The question is at what share of In replaced by Al the estimated Vickers hardness of In4SbAs2P (Pmm2) equals 5.1 GPa, give or take 0.1 GPa. Each run is a MACE-MPA-0 calculation in MACE. The available settings are 0, 25, 50, 75 and 100 %, and no others.

Run one is at 25 % and yields 3.5 GPa.

The value is below the target. To see which way the setting acts, we try 0 % and get 3.0 GPa.

The result moved away from the target, so we go to the other side, at 75 %, and get 4.4 GPa.

That was the right way, though not far enough. A run further on, at 100 %, gives 5.1 GPa.

That meets the target. At 100 %, the value is 5.1 GPa, and the search took four runs.

Below is a summary of the runs, in the sequence they were carried out.

```
share replaced (%)  estimated Vickers hardness (GPa)
25                                               3.5
0                                                3.0
75                                               4.4
100                                              5.1
```